For BaZrSeO2 (P4/mmm), we want the pressure that gives a minimum direct gap of 1.838 eV within 0.007 eV. Calculations with PBEsol in VASP 6.6.1 settle this. Keep in mind that runs can be done only at 0, 2.5, 5 and 10 GPa.

The first run, at 10 GPa, gives 1.758 eV. Since the first run already used a setting at the edge of the range and gave too low a value, only one direction is left. The run with 2.5 GPa gives 1.871 eV. A straight line through the two latest results hits the target at about 4.7 GPa. The closest setting is 5 GPa, with a result of 1.833 eV. This meets the target of 1.838 eV within the tolerance, so no further runs are needed. In total the search took three runs.